# Adjusting the pressure to set the lattice parameter c of Y2GaInSe6 (P-6m2)

Calculations with LDA in CP2K 2026.2 were made to find at which pressure the lattice parameter c of Y2GaInSe6 (P-6m2) would come to 15.384 Å, with a tolerance of 0.020 Å. Only the settings 0, 2, 4 and 6 GPa were open to calculation.

The first run, at 0 GPa, gave 15.838 Å.

So far the result had been too high. It is known that pressure usually shortens the lattice parameters. The search therefore moved to 4 GPa, and this gave 15.521 Å.

The last two runs, joined by a straight line, pointed to about 5.7 GPa. The next run was therefore made at 6 GPa, the nearest setting available, and gave 15.393 Å.

The result was therefore close enough to the target of 15.384 Å, and no further runs were made.